Adjusting the thickness of a film with (001) faces to set the ionisation energy of SiO2 (rutile)

The question here is at which thickness of a film with (001) faces the ionisation energy of SiO2 (rutile) reaches 6.996 eV, within 0.020 eV. We answer it with PBE calculations in the unnamed code. We can run the calculation at 4, 8.1, 12.1 and 16.2 Å, and at no other setting.

The search begins at 12.1 Å, with a result of 6.706 eV. The result lies below the target, but a single run says nothing about the direction. A second run at 4 Å gives 7.007 eV. The result lies within the tolerance, which completes the search after two runs.